Here we look for a crystal with an elastic constant C12 of 67.16 GPa, within 4.00 GPa, among 10 crystals of space group R3m. One candidate at a time is calculated with PBE using the unnamed code. Earlier calculations give the mean nearest-neighbour distance of each candidate, listed in the table below.

```
candidate    mean nearest-neighbour distance (Å)
ScZnTlO4                                   2.071
Al2Ga2SbAs3                                2.505
CaZnAsI                                    2.789
MgZnSe2                                    2.510
Ga4P3N                                     2.228
ZnPb3Se3S                                  2.596
Bi5Sb3                                     3.037
GaInSb2                                    2.741
YSc3GaN5                                   2.259
LuScPt2Bi2                                 2.833
```

Earlier results for crystals of space group R3m show that those with a larger mean nearest-neighbour distance mostly have a lower elastic constant C12. We can use this to guide the choice.

To start, we calculate ZnPb3Se3S and obtain 19.67 GPa.

This is too low, so a crystal with a smaller mean nearest-neighbour distance is taken next: Ga4P3N, with 2.228 Å. It gives 67.01 GPa.

This is the crystal we were looking for, so the search is finished.